### Search among crystals that contain calcium for a given effective electron mass

The task is to find, among 11 crystals that contain calcium, one with an effective electron mass of 0.579 mₑ within 0.020 mₑ. Candidates are calculated one by one with HSE06 in the unnamed plane-wave code. Each candidate's minimum direct gap, as found in earlier calculations, appears in the table below.

| candidate | structure | minimum direct gap (eV) |
|---|---|---|
| Ca2AuBrO2 | R-3m | 4.072 |
| CaCu2S2 | P-3m1 | 2.377 |
| CaO | rock salt | 5.734 |
| CaPbO3 | R-3 | 3.182 |
| Ca2GaAgTe4 | I-42m | 2.201 |
| CaCu2Te2 | P-3m1 | 2.182 |
| Ca3MgC4N8 | R-3m | 5.246 |
| CaCu2SnSe3S | Cm | 1.605 |
| CaHfN2 | I4_1/amd | 1.077 |
| CaSiF6 | Fm-3m | 9.669 |
| Ca2ScBiO6 | R-3 | 4.275 |

Earlier results for crystals that contain calcium show that those with a larger minimum direct gap mostly have a larger effective electron mass. This guides the choice among the candidates. The calculation for CaSiF6 comes first and yields 0.626 mₑ. The result is too high. A crystal with a smaller minimum direct gap follows, Ca3MgC4N8 at 5.246 eV, and gives 0.588 mₑ. This is the crystal that was looked for, and the search stops here.